For YN (rock salt), the mean nearest-neighbour distance should come to 2.41 Å, within 0.01 Å. Calculations with rev-vdW-DF2 in CP2K 2026.2 determine the share of Y replaced by In needed. Calculations are available only at the following settings: 0, 25, 50, 75 and 100 %.

Starting at 0 %, the run gives 2.45 Å.

Starting at an extreme setting gave a value above the target. The remaining candidates therefore all lie on one side, and 25 % is tried next. The result is 2.43 Å.

From the last two runs, a linear estimate gives about 50 %. The closest available setting, 50 %, yields 2.41 Å.

Here the result meets the tolerance, and the search ends.

All runs from this section are collected in the following table in the order they were carried out.

| share replaced (%) | mean nearest-neighbour distance (Å) |
|---|---|
| 0 | 2.45 |
| 25 | 2.43 |
| 50 | 2.41 |